At which biaxial strain in the (010) plane does the strain normal to the plane of TaNb5C2N4 (C2/m) reach -1.377 %, within 0.100 %? I answer this question with PET-OMAD-S calculations in UPET. The settings at which I am able to carry out runs are -1.6, -0.8, +0.8 and +1.6 %.

My first run is at +0.8 %. The result is -0.660 %. My result is too high at this point. Since a crystal that is stretched in a plane usually gets thinner across it, the next setting should be +1.6 %. It gives -1.318 %. The result is close enough to the target, so I end the search after two runs.